### Adjustment of the biaxial strain in the (10-10) plane for a chosen minimum direct gap of Al7InN8 (P3m1)

This section determines the biaxial strain in the (10-10) plane at which Al7InN8 (P3m1) has a minimum direct gap of 1.292 eV, to within 0.010 eV, using PBEsol calculations in GPAW. Only a fixed set of settings could be run, namely -2, -1, 0, +1 and +2 %.

The first run, at 0 %, gave 1.421 eV. The value was too high. Since one run alone does not indicate the direction, a second run followed at +1 %, giving 1.299 eV. This falls within the tolerance, and the search was complete.